The aim here is to find the pressure at which Re (hcp) has a volume per atom of 14.207 Å³, within 0.020 Å³, using PET-OMAD-S calculations in UPET. The workflow supports runs at the following settings only: 0, 2, 4, 6 and 8 GPa.

The first run, at 0 GPa, gives 14.560 Å³. Because pressure lowers the volume per atom and the current value is too high, the workflow selects 2 GPa as the next setting. It returns 14.470 Å³. The last two runs, joined by a straight line, point to about 7.8 GPa. Running at the nearest available setting, 8 GPa, gives 14.213 Å³. With 14.213 Å³ at 8 GPa, the target of 14.207 Å³ is met and the search stops after three runs.